The share of Sr replaced by Ca that gives Sr6GeSnO2 (P4/mmm) a chosen shear modulus

For Sr6GeSnO2 (P4/mmm), the shear modulus depends on share of Sr replaced by Ca. The aim is a value of 28.25 GPa, within 0.40 GPa. The calculations are done with SevenNet-0 in SevenNet. The settings at which a calculation may be performed are restricted to 16.7, 66.7, 83.3 and 100 %.

The search begins at 83.3 %. There the value is 30.20 GPa.

This is too high. One run does not show which way to go. So the second run is at 66.7 %. It gives 28.28 GPa. The value is close enough to the target. No further runs are needed.